The aim is a minimum direct gap of 1.281 eV for GaInP2 (P3m1), with a tolerance of 0.005 eV. The required strain along [0001] under uniaxial stress is located by a series of LAK calculations in VASP 6.6.1. The settings considered here are restricted to 0, +1.2, +2.4 and +3.6 %.

The first run, at +2.4 %, yields 1.198 eV. The value is too low. To determine which way the setting should be changed, a further run is performed at +1.2 %, which gives 1.270 eV. The last step went in the right direction but not far enough, so 0 % is tried next. It gives 1.282 eV. With this value, the target of 1.281 eV is met within the tolerance, so the search was ended after three runs.